# Finding a crystal of the desired surface energy among films with (100) faces that contain carbon

Among 14 films with (100) faces that contain carbon, one was sought whose surface energy came to 3.3 J/m², to within 0.1 J/m². The candidates were calculated one by one with PBE, using VASP 6.6.1. For each candidate, the mean nearest-neighbour distance was available from previous calculations, as the table shows.

| candidate | crystal structure | film | mean nearest-neighbour distance (Å) |
|---|---|---|---|
| Si2CN4(100) | Aea2 | 5.5 Å | 1.468 |
| Ti4CN(100) | Cmmm | 3.5 Å | 2.043 |
| Al2CO(100) | Ima2 | 7.9 Å | 1.884 |
| Ti6CN5(100) | C2/m | 13.6 Å | 2.075 |
| NbCr3C4(100) | C2/m | 9.6 Å | 1.935 |
| NbW3C4(100) | Imm2 | 7.4 Å | 2.121 |
| YNi2B2C(100) | I4/mmm | 7.1 Å | 1.835 |
| Si2SnC3(100) | Imm2 | 6.5 Å | 1.874 |
| LuNi2B2C(100) | I4/mmm | 7.0 Å | 1.826 |
| TaNbCN(100) | Imm2 | 6.0 Å | 2.111 |
| LiC(100) | Immm | 5.4 Å | 1.710 |
| Ti3CN2(100) | P2_1/m | 5.2 Å | 1.935 |
| NaLiC2(100) | Imm2 | 6.1 Å | 1.814 |
| CO2(100) | P4_12_12 | 8.2 Å | 1.314 |

Earlier results for films with (100) faces that contain carbon had shown that those with a larger mean nearest-neighbour distance mostly had a higher surface energy, and this guided the choice.

A first calculation, for Si2CN4(100), gave a surface energy of 1.2 J/m².

The result fell short of the target, and a candidate with a larger mean nearest-neighbour distance was chosen, Al2CO(100) at 1.884 Å. This gave 1.5 J/m².

As the value was below the target, NbW3C4(100) was calculated next, having a larger mean nearest-neighbour distance, 2.121 Å. It gave 3.3 J/m².

It was thus the crystal that had been looked for, with a result matching the target of 3.3 J/m².